Here the biaxial strain in the (001) plane is varied until the calculated strain normal to the plane of ZrHf2S6 (C2/m) lies within 0.100 % of 1.030 %. All runs use PBE+D3(BJ) in VASP. The available settings are -3, -1.5, +1.5 and +3 %, and runs at any other setting are not possible.

A first calculation at -1.5 % yields 0.538 %. The latest result is too low. The next setting is taken from the side indicated by the fact that a crystal that is stretched in a plane usually gets thinner across it, so the search proceeds to -3 %, where the value is 1.030 %. The result is within the tolerance, so the workflow accepts it and stops the search.